To find the biaxial strain in the (111) plane that brings the band gap of InP (zinc blende) to 1.20 eV (within 0.01 eV), I ran a series of HSE06@PBE calculations with GPAW 26.7.0. The crystal structures were relaxed beforehand with PBEsol, not with the method used for these values. Only the following settings are available for the runs: -0.75, 0, +0.75 and +1.5 %.

I started at 0 %, which gives 1.32 eV. Too high, but a single run doesn't show the trend. A second run at −0.75 % gives 1.36 eV. That step went the wrong way, so the next run is on the other side, at +1.5 %. It gives 1.08 eV. The linear estimate through the last two runs is about +0.54 %. Running the nearest setting, +0.75 %, gives 1.20 eV. The result is within the tolerance around the target, which ends the search after four runs.